### Density of InWO4 (Cmmm) as a function of biaxial strain in the (001) plane

To find the biaxial strain in the (001) plane that gives InWO4 (Cmmm) a density of 8.32 g/cm³ (within 0.01 g/cm³), we ran a series of LDA calculations in VASP. For this question, the choice is limited to 0, +1, +2 and +3 %, since those are the only settings at which runs are possible.

Run 1 is at 0 % and yields 8.50 g/cm³. At this point the result is too high. It is known that stretching a crystal usually lowers its density. Following that, the next run uses +1 %, and the value there is 8.41 g/cm³. A linear estimate from the last two runs puts the target near +2.0 %. We run at +2 %, the closest available setting, and get 8.32 g/cm³. This falls inside the tolerance, so no further runs are needed. In total the search took three runs.

All of the runs discussed so far are summarised below, in the order in which they were performed.

| strain (%) | density (g/cm³) |
|---|---|
| 0 | 8.50 |
| 1 | 8.41 |
| 2 | 8.32 |